### Finding the biaxial strain in the (001) plane at which BaTiO3 (P4mm) has a given density

We want the density of BaTiO3 (P4mm) to be 5.758 g/cm³, within 0.002 g/cm³. The question is which biaxial strain in the (001) plane gives this. Calculations with PBE in Quantum ESPRESSO 7.5 answer it. The runs can be done at -3.6, -2.4, -1.2 and 0 %. No other settings are possible.

At −3.6 %, the first calculation gives 5.552 g/cm³. Since the first run sits at the end of the range and gives a value that is too low, only one direction is open. We try −2.4 %. This gives 5.699 g/cm³. We moved in the right direction but fell short. We go on to 0 %. The result is 5.762 g/cm³. The target falls between the values at −2.4 % and 0 %. The next setting, −1.2 %, lies between them. It gives 5.757 g/cm³. This is within the tolerance, so the search ends.